**Finding the strain along [0001] under uniaxial stress that gives Al5In3N8 (P3m1) a chosen volume per atom**

The goal here is to find the strain along [0001] under uniaxial stress at which Al5In3N8 (P3m1) has a volume per atom of 12.47 Å³, within 0.02 Å³. We answer this with PET-OMAD-S, using UPET. Calculations are available at 0, +1.5, +3 and +4.5 % and at no other settings.

The first run, at 0 %, gives 12.28 Å³.
At this point the value is too low. It is known that stretching a crystal usually gives it more volume, so the search moves to +3 %. The result there is 12.47 Å³.
This is within the tolerance, so the search ends after two runs.